To find the biaxial strain in the (0001) plane at which the maximum atomic spin moment of CoNiRu (P3m1) comes to 1.39 μB (within 0.01 μB), I did a series of PBE calculations with GPAW. For the geometries, I used structures relaxed with PBEsol. For the setting itself, the options are limited to 0, +1, +2 and +3 %.

At 0 %, the first result was 1.36 μB. Because the starting run was at the edge of the settings and fell short, the candidates narrowed to one side. Running +2 % gave 1.43 μB.

Drawing a straight line through the last two results puts the target near +0.9 %, so I went to the closest setting, +1 %, and got 1.39 μB. This lands close enough to the target of 1.39 μB, and the search ended after three runs.